Selecting one of the crystals of space group P6/mmm by its density

Calculations with LDA in VASP 6.6.1 were made one candidate at a time to find which of 12 crystals of space group P6/mmm had a density of 3.9 g/cm³, with a tolerance of 0.3 g/cm³. Before the search, the mean atomic mass of every candidate was available. These values are listed in the table that follows.

```
candidate  mean atomic mass (u)
Pt2SeS                   125.30
Na                        22.99
LaGa2                     92.79
Cu                        63.55
BaAl9Fe2                  40.99
V                         50.94
SrAg5                    104.50
CoSn                      88.82
MgB2                      15.31
NaHg2                    141.39
BaAu2                    177.09
W                        183.84
```

In choosing among the candidates, use was made of earlier results for crystals of space group P6/mmm: those with a higher mean atomic mass had mostly shown a higher density.

Starting with LaGa2, the calculation gave 6.9 g/cm³.

The value lay above the target. The next candidate therefore had a lower mean atomic mass: V, with 50.94 u, which gave 6.6 g/cm³.

The result exceeded the target, and a candidate with a lower mean atomic mass was chosen, MgB2 at 15.31 u. This gave 2.8 g/cm³.

By a linear estimate through the last two results, the target lay at a mean atomic mass of about 25.62 u. Of those not yet calculated, Na, at 22.99 u, came closest. It gave 1.1 g/cm³.

The result for Na moved away from the target, against the rule of thumb, so the mean atomic mass was not all that counted. The search went on. As the value was below the target, BaAl9Fe2 was calculated next, having a higher mean atomic mass, 40.99 u. It gave 3.9 g/cm³.

This result met the target of 3.9 g/cm³ within the tolerance, so the crystal sought had been identified after five runs.